Which of 12 crystals of space group Cm has a maximum zone-centre phonon frequency without LO shift of 382.47 cm⁻¹, to within 30.00 cm⁻¹? To find out, the maximum zone-centre phonon frequency without LO shift is calculated for one candidate at a time with PET-OMat-S+D3(BJ) in UPET. The table that follows sets out the bulk modulus for each candidate, taken from earlier calculations.

| candidate | bulk modulus (GPa) |
|---|---|
| Ti2TaVO8 | 176 |
| Al3Se2S | 29 |
| Bi6Te4Se3S2 | 34 |
| ZnInCuSe3 | 60 |
| B2PN | 184 |
| Sb6Te4Se3S2 | 31 |
| Cd3PbSe4 | 32 |
| Bi3SbTe5S | 36 |
| GeSnBi4Te8 | 43 |
| BiSb3Te4Se2 | 27 |
| YSc2In3N6 | 178 |
| Al3SbAsP | 70 |

Earlier results for crystals of space group Cm show that those with a higher bulk modulus mostly have a higher maximum zone-centre phonon frequency without LO shift as well, which helps to guide the choice.

1. Beginning with Cd3PbSe4, we obtain a maximum zone-centre phonon frequency without LO shift of 193.97 cm⁻¹.
2. The last result is too low. Going to a higher bulk modulus means Al3SbAsP, with 70 GPa, and its result is 418.65 cm⁻¹.
3. A straight line through the last two points suggests a bulk modulus near 64 GPa. Of those left, ZnInCuSe3 (60 GPa) comes closest, and yields 229.58 cm⁻¹.

So the search stops short. Taken together with the rule that has guided it, the results so far place the wanted bulk modulus between 60 GPa and 70 GPa, and not one of the candidates left to try lies there. Of everything calculated, Al3SbAsP came nearest, with 418.65 cm⁻¹.